# Finding the share of Te replaced by Cl that gives HfTeSe (sheet) the right distance to the site's neighbours

This search looks for the share of Te replaced by Cl that brings the distance to the site's neighbours of HfTeSe (sheet) to 2.902 Å, to within 0.010 Å, using PBE in CP2K 2026.2. Runs are available at 0, 8.33, 14.29 and 25 % and at no other settings.

The first run, at 8.33 %, gives 2.719 Å.

The result lies below the target. To find out which way to go, a second run is made at 25 %, and it gives 2.686 Å.

Since the last step led in the wrong direction, the next calculation goes to the opposite side, at 0 %, and yields 2.906 Å.

That is within the tolerance, so the search ends there, after three runs.

An interpolation between the runs puts the point of exactly 2.902 Å at roughly 0.18 %.